Searching among crystals that contain germanium for a chosen maximum zone-centre phonon frequency without LO shift

The question is which of 11 crystals that contain germanium has a maximum zone-centre phonon frequency without LO shift of 189 cm⁻¹, to within 10 cm⁻¹. Candidates are calculated one after the other with PET-MAD-S 1.6 in UPET 0.3.1. The table below lists the mean nearest-neighbour distance for each candidate. These values come from earlier calculations.

| candidate | structure | mean nearest-neighbour distance (Å) |
|---|---|---|
| BaGe2P2 | I4/mmm | 2.72 |
| Ba2PtGe3 | P6/mmm | 2.75 |
| SiGe7 | P3m1 | 2.44 |
| Si3GeSn2 | Imm2 | 2.50 |
| Pt2SiGe | P2_1/m | 2.45 |
| Si4Ge5Sn | I-4 | 2.43 |
| Si5GeSnC5 | Pm | 1.96 |
| ScGeSbS4 | I-4m2 | 2.61 |
| Ge3Sn2Te5 | C2/m | 2.99 |
| SiGeSn2 | C222 | 2.79 |
| Si6Ge9Sn | P3m1 | 2.42 |

Earlier work on crystals that contain germanium links the mean nearest-neighbour distance to the maximum zone-centre phonon frequency without LO shift inversely. Where the mean nearest-neighbour distance is larger, the maximum zone-centre phonon frequency without LO shift mostly falls. This guides the selection. The calculation begins with Si4Ge5Sn and yields 397 cm⁻¹. Too high a value calls for a larger mean nearest-neighbour distance. The candidate BaGe2P2, with 2.72 Å, is calculated next and gives 185 cm⁻¹. This is the crystal that was looked for. No further candidate needs to be examined.